Among 12 crystals of space group P-4m2, the aim was to find one with a shear modulus of 20 GPa, within 3 GPa. Each candidate was calculated separately with PET-OMat-S in UPET.

The table below lists the volume per atom of each candidate, taken from earlier calculations.

```
candidate    volume per atom (Å³)
VFeNi3Pt3                    13.1
InPtSn                       22.9
Mn2Co2SbAs                   15.2
LuMgIn3Tl3                   26.2
HfGe2Sn                      29.7
VGeSnC                       18.6
Hf2CoNi3Si4                  13.5
MnAl2RePb2                   19.9
Mn3Fe3Pt2                    12.9
Li2FeCoP2                    13.2
AgGaS2                       22.0
MgMnTe2                      33.2
```

For crystals of space group P-4m2, earlier results had shown that a larger volume per atom mostly went with a lower shear modulus. The next candidate was chosen with this in mind.

The first candidate was VFeNi3Pt3, with a calculated shear modulus of 87 GPa.

To bring the value down, a candidate with a larger volume per atom was needed. The choice was HfGe2Sn, at 29.7 Å³, and its result was 7 GPa.

A straight line through the last two results put the target at a volume per atom of about 27.0 Å³. Of the remaining candidates, LuMgIn3Tl3 came closest, with 26.2 Å³, and it gave 11 GPa.

A linear estimate based on the last two results gave a volume per atom of about 18.3 Å³. The closest remaining candidate, VGeSnC at 18.6 Å³, gave 18 GPa.

This matched the target of 20 GPa, and the search was stopped.